Using SCAN in VASP 6.6.1, we calculate the minimum direct gap of one candidate at a time, looking among 13 crystals of four elements for one that gives 1.9 eV within 0.2 eV.

The table below lists the formation energy of each candidate, taken from earlier calculations.

<table>
<tr><th>candidate</th><th>structure</th><th>formation energy (eV/atom)</th></tr>
<tr><td>Ba2ZrSnO6</td><td>Fm-3m</td><td>-3.141</td></tr>
<tr><td>KAlSiO4</td><td>P6_3</td><td>-3.104</td></tr>
<tr><td>LuYTa2O8</td><td>P2</td><td>-3.584</td></tr>
<tr><td>CaZrPb2O6</td><td>P4mm</td><td>-2.282</td></tr>
<tr><td>BaCaZr2O6</td><td>P4/mmm</td><td>-3.592</td></tr>
<tr><td>CsPbI2Br</td><td>P4/mmm</td><td>-1.358</td></tr>
<tr><td>Sn4Pb2Se5S</td><td>Cm</td><td>-0.454</td></tr>
<tr><td>SnPbBi2O6</td><td>Pmm2</td><td>-1.229</td></tr>
<tr><td>TaAu3Te2S2</td><td>Cmm2</td><td>-0.384</td></tr>
<tr><td>CaZr2PbO6</td><td>P4/mmm</td><td>-3.096</td></tr>
<tr><td>MgTiAl2O6</td><td>P4/mmm</td><td>-2.702</td></tr>
<tr><td>Sr2HfTiO6</td><td>P4/mmm</td><td>-3.615</td></tr>
<tr><td>SrTaNO2</td><td>P4mm</td><td>-2.660</td></tr>
</table>

A useful pattern from earlier results: among crystals of four elements, a higher formation energy mostly comes with a smaller minimum direct gap. We will use this as a guide.

First up is TaAu3Te2S2, for which we obtain 1.3 eV.

To bring the value up toward the target, we try SnPbBi2O6, with a lower formation energy of -1.229 eV/atom. The result is 1.3 eV.

Since the value falls short, we look for a lower formation energy. CsPbI2Br has -1.358 eV/atom, and its result is 1.6 eV.

The result is below the target. Following the rule of thumb, we move to a lower formation energy and choose CaZrPb2O6 (-2.282 eV/atom), which gives 1.9 eV.

This crystal matches the target closely enough, and the search is complete.